For ZnSnO3 (R-3), the share of Sn replaced by Ta is sought that gives a lattice parameter a of 5.308 Å to within 0.002 Å. Each setting is evaluated with r2SCAN+SOC in the unnamed plane-wave code. Because the runs were restricted to 0, 7.14, 12.5 and 25 %, intermediate settings are not considered here.

Starting at 12.5 %, the calculation returns 5.316 Å. A second run at 25 % serves to find the direction, as the first value is too high. This run yields 5.335 Å. The last two runs, joined by a straight line, point to roughly 7.2 %. Since 7.14 % is the nearest setting available, it is calculated next and gives 5.309 Å. With this value inside the tolerance, no further runs are needed.